### Biaxial strain in the (0001) plane as a control on the minimum direct gap of Ba3Ta2CdO9 (P-3m1)

Using PBE in GPAW, we look for the biaxial strain in the (0001) plane that brings the minimum direct gap of Ba3Ta2CdO9 (P-3m1) to 3.636 eV, within 0.009 eV. We treat the settings as a discrete list: -0.75, 0, +0.75 and +1.5 %. A run at any value outside this list is not possible.

At +0.75 %, our first run yields 3.574 eV. The value lies below the target. A single run gives no direction, so we add a second run at −0.75 %, which gives 3.689 eV.

A linear estimate from the last two runs points to about −0.06 %. We run at 0 %, the closest setting we have, and get 3.636 eV. This is within the tolerance, so the search stops here.